The task is to determine the biaxial strain in the (001) plane that brings the maximum zone-centre phonon frequency without LO shift of Li9BiSb2 (Immm) to 392 cm⁻¹ within 1 cm⁻¹. All runs use PBEsol in the unnamed code. Calculations can be carried out for -1.5, -0.75, 0, +0.75 and +1.5 % only, and at no other setting.

Run 1 at -0.75 %: 402 cm⁻¹. Too high. To establish the direction, the next run is at -1.5 %, which gives 406 cm⁻¹. Reversing direction, the run at +0.75 % gives 395 cm⁻¹. From a straight line through the two latest results, the target falls at roughly +1.36 %. The closest available setting is +1.5 %. It yields 392 cm⁻¹. This satisfies the tolerance, so no further runs are needed. Total: four runs.